## Which strain along a shortest lattice vector under uniaxial stress gives WTe2 (single layer) the wanted minimum direct gap

At which strain along a shortest lattice vector under uniaxial stress does WTe2 (single layer) have a minimum direct gap of 1.316 eV, within 0.020 eV? The calculations below, done with PBEsol in GPAW, answer this. The setup allows runs at -3, -1.5, 0, +1.5 and +3 % and at no other settings.

The first setting is +1.5 %. The result is 1.149 eV. That is too low, and one run does not show which way to go, so the second run is at −1.5 %. It gives 1.304 eV. This lies within the tolerance of the target, which ends the search.